## Finding a crystal with a set maximum gap near the Fermi level among zinc-doped crystals

Among 9 zinc-doped crystals, one with a maximum gap near the Fermi level of 3.4 eV is sought. The tolerance is 0.2 eV. Candidates are calculated one after another with r2SCAN in VASP.

Previous calculations provide the distance to the site's neighbours of all candidates. The table below lists them.

```
candidate   crystal structure                      defect  mean distance to neighbours (Å)
Si3N4                    P31c  Zn-doped, cell of 28 atoms                             1.93
AlCuO2               P6_3/mmc  Zn-doped, cell of 32 atoms                             1.97
AlGaInAs3                  Pm  Zn-doped, cell of 24 atoms                             2.47
AlGaAg2Te4                I-4  Zn-doped, cell of 32 atoms                             2.64
AlGaSbAs                 Pmm2  Zn-doped, cell of 32 atoms                             2.54
AlN               zinc blende  Zn-doped, cell of 54 atoms                             2.01
InF3                     R-3c  Zn-doped, cell of 32 atoms                             1.96
AlIn3N4                 P-43m  Zn-doped, cell of 32 atoms                             2.05
CdSiAs2                 I-42d  Zn-doped, cell of 32 atoms                             2.52
```

For zinc-doped crystals, earlier results link distance to the site's neighbours and maximum gap near the Fermi level. A higher value of one mostly comes with a lower value of the other. The choice of candidates follows this.

Zn-doped AlGaInAs3 is calculated first. It gives 0.9 eV. This result is too low. A crystal with a smaller distance to the site's neighbours is therefore next. This is Zn-doped AlN, with a distance to the site's neighbours of 2.01 Å. It gives 3.5 eV. This value is close enough to the target. No further crystal is checked.